Aim: find which of 10 crystals of three elements reaches a formation energy of −2.009 eV/atom, give or take 0.090 eV/atom. Method PBE, program CP2K, one crystal at a time.

Earlier calculations give the following volume per atom for the candidates:

```
candidate  structure  volume per atom (Å³)
ZnSiO3          Pnma                   8.6
NiIrGe        P4/nmm                  13.6
SiGe2Pb          R3m                  27.5
MoTe2S9         Cmmm                  29.1
Ti3AlC2     P6_3/mmc                  12.8
CaTi4O8         R-3m                  13.4
V5W3Ge          Fmm2                  14.5
TiGeSe4         Cmmm                  24.1
TiTaW           P3m1                  17.5
SiGe7Sn2         R3m                  26.1
```

My choice follows earlier results for crystals of three elements, in which a larger volume per atom mostly came with a higher formation energy.

For V5W3Ge, the first candidate, the formation energy is −0.021 eV/atom. Since the value is too high, I pick ZnSiO3, whose volume per atom is smaller at 8.6 Å³. Result: −1.967 eV/atom. This crystal meets the target of −2.009 eV/atom, and the search is over.